# Screening crystals of four elements for a target maximum zone-centre phonon frequency without LO shift

Task: among 9 crystals of four elements, find one with a maximum zone-centre phonon frequency without LO shift of 230 cm⁻¹ ± 10 cm⁻¹. Each candidate is calculated separately with LDA in CP2K 2026.2. The candidates and their bulk moduli, as obtained in earlier calculations:

| candidate | structure | bulk modulus (GPa) |
|---|---|---|
| GaInSbN | P3m1 | 78 |
| ScBiTe2S | R3m | 49 |
| AlGa2SbP2 | P3m1 | 74 |
| CrAgTeSe | R3m | 73 |
| Al2GaInO6 | R3 | 219 |
| GaIn2Bi2P | I-4m2 | 50 |
| AlGaInSb3 | P3m1 | 52 |
| HgGeTeSe | P4/mmm | 68 |
| GaInSeS | P6_3mc | 33 |

Among crystals of four elements, a higher bulk modulus has mostly gone with a higher maximum zone-centre phonon frequency without LO shift in earlier results, and the search uses this.

The first candidate is HgGeTeSe, with a maximum zone-centre phonon frequency without LO shift of 141 cm⁻¹.

The result is below the target. We move to a higher bulk modulus and take GaInSbN (78 GPa), which gives 548 cm⁻¹.

The value exceeds the target, so the next candidate has a lower bulk modulus. CrAgTeSe, at 73 GPa, gives 260 cm⁻¹.

The search for the target of 230 cm⁻¹ ends without a result. Based on the results and the guiding rule, the bulk modulus should be between 68 GPa and 73 GPa. None of the untried candidates has a value there. The best result was 260 cm⁻¹, for CrAgTeSe.